### Target density: a search across crystals of space group Imm2

Which of 14 crystals of space group Imm2 has a density of 10.603 g/cm³, within 0.300 g/cm³? To answer this, I calculated the density of one candidate after another with MACE-MPA-0 in MACE. The mean atomic mass of each candidate is already known and is listed in the following table.

```
candidate     mean atomic mass (u)
Ga5As3P2                        64
AlGa2P3                         43
Nb2AsP                          73
Al2GaN3                         28
YSc3InN5                        41
Ga2BP3                          41
Ga3SbP2                         65
Fe2CoNi2                        58
Ta2CrCN2                        76
Hf2Ti2MoN5                      62
LuYSc2O6                        45
Hf2AlC                          99
NbNiPt                         116
CoNi2Ru2Si10                    44
```

To choose among the candidates, I relied on earlier results for crystals of space group Imm2: in these, the density is mostly higher where the mean atomic mass is higher.

The density of NbNiPt, the first candidate, is 12.994 g/cm³.

To bring the result down, I turned to Hf2AlC, which has a lower mean atomic mass of 99 u. Its result is 10.540 g/cm³.

That is within the tolerance of the target, and I stopped the search at this crystal.